Searching among crystals that contain silver for a target bulk modulus

This section identifies a crystal among 11 crystals that contain silver whose bulk modulus equals 166 GPa within 5 GPa. Each candidate is calculated in turn with PET-OMAD-S in UPET 0.3.1.

For each candidate, the formation energy is known from earlier calculations, as the following table shows.

```
candidate       structure  formation energy (eV/atom)
Cu3Ag3Sn2              Pm                      0.0230
Cu2AgPt              R-3m                     −0.0180
AgGeAs           P4_2/mmc                      0.3550
InAgAu4                R3                     −0.0964
Cu3Ag3Sn2            Pmm2                      0.0237
BaAgAs           P6_3/mmc                     −0.7718
In3AgAu2              R3m                     −0.1571
AlGaAg2Se2S2          P-4                     −0.5594
Ag3AuHg4Te4I4          Pm                     −0.1886
InAg9AuSn            P4mm                     −0.0386
V3Ag           Cu3Au type                      0.3562
```

Among crystals that contain silver, earlier results indicate that the formation energy and the bulk modulus mostly rise together, with a higher formation energy pointing to a higher bulk modulus. This guides the search.

We start with In3AgAu2 and obtain a bulk modulus of 74 GPa. This is too low, so we turn to a crystal with a higher formation energy: V3Ag, with a formation energy of 0.3562 eV/atom, gives 164 GPa. The crystal thus meets the target of 166 GPa, and no further candidate is needed.